**Selecting from crystals of space group P4/mmm by maximum zone-centre phonon frequency without LO shift**

Among 13 crystals of space group P4/mmm, which one has a maximum zone-centre phonon frequency without LO shift of 690.6 cm⁻¹, within 30.0 cm⁻¹? To answer this, we calculate the maximum zone-centre phonon frequency without LO shift with PET-OMat-S+D3(BJ) in UPET 0.3.1, one candidate after another. Earlier calculations give the volume per atom for every candidate. The following table lists them.

| candidate | volume per atom (Å³) |
|---|---|
| YSc5N6 | 11.804 |
| YSc2AlN4 | 11.539 |
| Rb2ICl | 36.148 |
| Rb2SnPbBr6 | 40.083 |
| ScInN2 | 12.019 |
| K3HI2 | 41.456 |
| K5PH2 | 31.845 |
| Li5PH2 | 12.329 |
| K2CuCl4 | 28.375 |
| Sc5GaN6 | 11.009 |
| Rb5PH2 | 37.200 |
| Rb2SnPbCl6 | 34.975 |
| Na5PH2 | 20.627 |

The choice is guided by a trend. For crystals of space group P4/mmm, those with a larger volume per atom mostly show a lower maximum zone-centre phonon frequency without LO shift. The search starts with ScInN2, which gives 519.9 cm⁻¹. Too low. We move to a smaller volume per atom and select Sc5GaN6, with 11.009 Å³. There the value is 697.7 cm⁻¹. With 697.7 cm⁻¹ for Sc5GaN6, the target is met. The search is finished after two runs.